Here the question is which of 11 crystals that contain titanium reaches a shear modulus of 29 GPa, give or take 5 GPa. The shear modulus is computed for one candidate at a time, with PET-MAD-S 1.6 in UPET. The following table collects the formation energy of the candidates, as obtained in earlier calculations.

```
candidate,structure,formation energy (eV/atom)
TiTaMo2,P2/m,-0.10
Zr2Ti2NbWN6,P3m1,-1.46
Ti3Mo3C2N4,P3m1,-0.91
Ti3VB4,Pm,-0.91
TiNb2MoS8,Pm,-1.06
TiTaAlRu,P4mm,-0.37
TiMoN2,C2/m,-1.15
TiNbCN,C2/m,-1.27
ZrTi2Zn2Sn2,Fmmm,-0.37
Ti3AlGe,Pm-3m,0.21
Ti4AlInN2,P-3m1,-1.27
```

Earlier results for crystals that contain titanium show that those with a higher formation energy mostly have a lower shear modulus, and we use this to guide the choice.

The first candidate is Ti3Mo3C2N4, and its shear modulus comes out as 172 GPa. The result is too high. Going to a higher formation energy leads us to Ti3AlGe (formation energy 0.21 eV/atom), with a result of 29 GPa. This crystal meets the target within the tolerance, and no further candidates need to be checked.